The formation energy of crystals of space group Cm and a search for a target value

The task is to find which of 16 crystals of space group Cm comes to a formation energy of -0.2438 eV/atom, allowing 0.0500 eV/atom. The candidates are calculated with PBE+D3(BJ) in VASP 6.6.1, one at a time. For each candidate, the volume per atom has been calculated before, and the values are given in the table below.

| candidate | volume per atom (Å³) |
|---|---|
| TiSnS4 | 20.7 |
| In3Sb3Te5Se4 | 28.6 |
| As4Se3S3 | 21.7 |
| GaIn3Te4 | 33.8 |
| Al3GaTeSe3 | 26.0 |
| ZnFeAsCl | 22.2 |
| Sn4SeS7 | 22.9 |
| TaMo2SeS5 | 17.9 |
| TaNbS2O2 | 15.9 |
| Mo3Te2S4 | 19.4 |
| HfPt2TeSe3S2 | 21.9 |
| V2AsPS6 | 19.3 |
| Ta2Se3S | 20.7 |
| Ti2W2SeS7 | 18.1 |
| W4TeSe7 | 20.4 |
| Y2BBr2N | 21.5 |

Among crystals of space group Cm, a larger volume per atom has mostly been found together with a higher formation energy in earlier results, so this helped decide which candidate to try next. The first candidate is HfPt2TeSe3S2, and its formation energy comes out as -0.6436 eV/atom. The value is too low. The next choice is therefore Al3GaTeSe3, which has a larger volume per atom of 26.0 Å³, and its result is -0.5446 eV/atom. This is too low, so the next candidate has a larger volume per atom: In3Sb3Te5Se4, with 28.6 Å³. It gives -0.2592 eV/atom. This matches the target of -0.2438 eV/atom within the tolerance, so the search among the crystals ends here.